I wanted the strain along [0001] under uniaxial stress at which Al2GaInP4 (R3m) has a uniaxial stress of 1.67 GPa, to within 0.20 GPa. To find it, I ran GFN1-xTB in tblite. The only settings available for runs are -1.5, -0.75, +0.75 and +1.5 %.

First run: +0.75 %, result 0.86 GPa. The result so far is too low. Since more stretching needs more tensile stress, I moved to +1.5 %, which gives 1.70 GPa. That is close enough to 1.67 GPa, so I ended the search here.